Of 12 crystals of space group Amm2 that contain tin, one is sought whose formation energy is 0.0809 eV/atom, within 0.0080 eV/atom. Runs use PET-OMat-S in UPET, one candidate after another.

From earlier calculations, the candidates have the following values of mean nearest-neighbour distance.

```
candidate,mean nearest-neighbour distance (Å)
Si5Ge2Sn,2.42
CuAg11Sn4,2.93
Zr3Ta3Sn4,2.86
Cu3Ag3Sn2,2.75
Mg6SnAs,2.92
Sn2Pb6Te5Se3,3.10
Ni4CuAuSn2,2.59
Co3NiSn2,2.59
Mn5NiGeSn,2.55
Ge3Sn4C,2.46
Ni2CuAu3Sn2,2.62
CuAg3Au2Sn2,2.87
```

In earlier results for crystals of space group Amm2 that contain tin, the formation energy was mostly lower where the mean nearest-neighbour distance was larger. This rule, limited to crystals of space group Amm2 that contain tin, informs the selection.

Ni4CuAuSn2 is calculated first and gives −0.1033 eV/atom.

Too low. The next candidate should have a smaller mean nearest-neighbour distance, so Si5Ge2Sn (2.42 Å) is tried. It gives 0.0800 eV/atom.

This is the crystal that was looked for, so the search ends here.